Which thickness of a film with (311) faces brings the mean nearest-neighbour distance of Ir (fcc) to 2.535 Å within 0.004 Å? Runs with LDA in SIESTA 5.4.2 answer this. We can only run the calculations at 3.5, 6.9, 10.4 and 13.9 Å.

Starting at 10.4 Å yields 2.610 Å.

This is too high. One run does not show which way to go, so we try 3.5 Å. It gives 2.536 Å.

The result meets the tolerance. We stop here.